### Search among crystals of two elements for a target maximum zone-centre phonon frequency without LO shift

To find which of 12 crystals of two elements reaches a maximum zone-centre phonon frequency without LO shift of 329.1 cm⁻¹ within 20.0 cm⁻¹, we ran PET-MAD-S 1.6 calculations in UPET, one candidate at a time. The table below lists the mean nearest-neighbour distance of each candidate, taken from earlier calculations.

```
candidate,structure,mean nearest-neighbour distance (Å)
Al3Ag,P-6m2,2.8165
WO3,ReO3 type,1.8978
GaSn,NiAs type,2.9130
ZnNi,P4/mmm,2.4834
VN,rock salt,2.0526
Si5Sn,P3m1,2.3896
SrN2,I4/mmm,1.6627
InPt7,Fm-3m,2.8125
Si7Ge,P-43m,2.3642
SrSn3,Cu3Au type,3.4315
Th2Ga,I4/mcm,3.0800
NbW,CsCl type,2.8075
```

For crystals of two elements, earlier results indicated that the maximum zone-centre phonon frequency without LO shift is mostly lower where the mean nearest-neighbour distance is larger. The choice was guided by this.

A first calculation for SrN2 gave 1514.9 cm⁻¹. This was too high, so a crystal with a larger mean nearest-neighbour distance came next: SrSn3, whose mean nearest-neighbour distance is 3.4315 Å. It gave 145.8 cm⁻¹. A linear estimate gave about 3.1947 Å for the mean nearest-neighbour distance. The closest candidate left was Th2Ga, with 3.0800 Å, and it came out at 155.1 cm⁻¹. Too low. The next candidate, Al3Ag, had a smaller mean nearest-neighbour distance of 2.8165 Å and came out at 318.7 cm⁻¹. That matched the target of 329.1 cm⁻¹, and no further crystals were checked.